The aim is to find the pressure at which GaB5P3N3 (P-6m2) reaches a density of 2.791 g/cm³, to within 0.008 g/cm³. We use rev-vdW-DF2 calculations, run in VASP 6.6.1. The workflow supports runs at 0, 0.5, 1, 1.5 and 2 GPa and at no other settings.

The first run, at 0 GPa, gives 2.705 g/cm³.
So far the result is too low. We know that pressure raises the density, and that points the search toward 1 GPa. The run with 1 GPa gave 2.795 g/cm³.
This is close enough to the target of 2.791 g/cm³, and the search ends after two runs.